Finding the biaxial strain in the (10-10) plane that gives Mg3Cd3Te5Se (P3m1) a chosen minimum direct gap

Which biaxial strain in the (10-10) plane gives Mg3Cd3Te5Se (P3m1) a minimum direct gap of 1.004 eV? We accept any result within 0.010 eV. To find out, we run r2SCAN calculations in VASP. Keep in mind that only a few settings are available. They are 0, +1.2, +2.4 and +3.6 %.

Our starting point is 0 %. There the calculation gives 1.201 eV. The first run sat at one end of the range of settings, and its result came out too high. That leaves settings on one side only. The next run, at +1.2 %, gives 1.101 eV. From the last two runs, a linear estimate gives about +2.4 %. The nearest available setting is +2.4 %. It yields 1.004 eV. The result is close enough to the target of 1.004 eV. We can stop the search now.